Which thickness of a film with (11-20) faces gives ZrMoN2 (P-6m2) the wanted work function

Using Quantum ESPRESSO with PBEsol, we vary the thickness of a film with (11-20) faces for ZrMoN2 (P-6m2) until its work function comes to 3.84 eV, within 0.01 eV. The setting can take the values 4.4, 5.9, 7.3 and 8.8 Å, and runs at intermediate settings are not possible.

A first run at 7.3 Å yields 3.82 eV. This is too low, and one run does not show which way to go. A second run at 5.9 Å gives 3.76 eV. The last step went the wrong way, so the next run is at 8.8 Å, on the other side. It gives 3.84 eV. With this, the target is met and the search is complete.